### Searching crystals of space group P6_3/mmc for a target minimum direct gap

Among 9 crystals of space group P6_3/mmc, one is sought whose minimum direct gap is 4.904 eV within 0.050 eV. Calculations with PBEsol in Elk are run on one candidate after another. The structures come from an earlier relaxation with PBE. The candidates and their known mean atomic mass are as follows.

| candidate | mean atomic mass (u) |
|---|---|
| Li3Bi | 57.4 |
| YN | 51.5 |
| ScN | 29.5 |
| Si | 28.1 |
| Li3As | 23.9 |
| C | 12.0 |
| Li3P | 12.9 |
| Li3Sb | 35.6 |
| K3P | 37.1 |

Among crystals of space group P6_3/mmc, a higher mean atomic mass has mostly gone with a smaller minimum direct gap in earlier results. That guides the choice here. The first candidate is Si. Its minimum direct gap comes out at 0.904 eV. The result is too low. We move to C, whose mean atomic mass is lower at 12.0 u, and get 4.904 eV. This is the one. No further candidates are needed.